## Screening crystals of four elements for a target minimum direct gap

Which of 10 crystals of four elements has a minimum direct gap of 1.73 eV, within 0.07 eV? To find out, we calculate the minimum direct gap for one candidate after another with optB88-vdW in CP2K. The following table lists the mean atomic mass of all candidates, which is already available.

```
candidate	structure	mean atomic mass (u)
RbAg2PS4	I-42m	57.55
Ge3SnSe2S2	Imm2	69.83
Zn3Cd3Se5S	P3m1	80.02
AgBiNF	P3m1	87.46
BaSrTi2O6	Fm-3m	41.67
Hf4TeSe2S5	Cm	96.65
Ge4PbTe2Se3	R3m	98.98
ZrTiGe2O6	R3m	38.03
Zr2BrN2Cl	Pmm2	54.30
BaMo2Se2O11	Cmc2_1	41.45
```

Among crystals of four elements, a higher mean atomic mass has mostly gone together with a smaller minimum direct gap in earlier results. We use this to choose the next candidate.

A first calculation for Zn3Cd3Se5S gives a minimum direct gap of 0.58 eV.

Because the result is too low, we choose BaSrTi2O6 next, whose mean atomic mass of 41.67 u is lower. Its value is 1.73 eV.

With this result the search is complete, as this crystal is the one we set out to find.